For Si3N4 (P31c), the maximum zone-centre phonon frequency without LO shift depends on the biaxial strain in the (0001) plane. Using PBEsol in the unnamed code, we search for the biaxial strain in the (0001) plane that gives 1023 cm⁻¹, within 2 cm⁻¹. Consider only -2.4, -1.6, -0.8 and 0 %, since runs at any other setting are not possible here.

A first calculation at 0 % gives 1013 cm⁻¹. At the outermost setting the value is too low. The remaining candidates all lie on one side, and the next is -1.6 %. This run gives 1038 cm⁻¹.

Drawing a straight line through the last two results puts the target near -0.64 %. The closest setting available is -0.8 %. It gives 1024 cm⁻¹. This meets the target of 1023 cm⁻¹ within the tolerance. The search ends after three runs.